For YB2 (P6/mmm), the aim is a Fermi velocity of 5.97 ×10⁵ m/s within 0.01 ×10⁵ m/s. The pressure is varied, and each setting is calculated with PBEsol in VASP. Only the settings 0, 4, 8 and 12 GPa were available for the runs.

Starting at 0 GPa, we obtain 6.01 ×10⁵ m/s. With the first run at the extreme setting and its value too high, there is no room to move outward. The search proceeds with 4 GPa and obtains 5.97 ×10⁵ m/s. The search is therefore complete after two runs.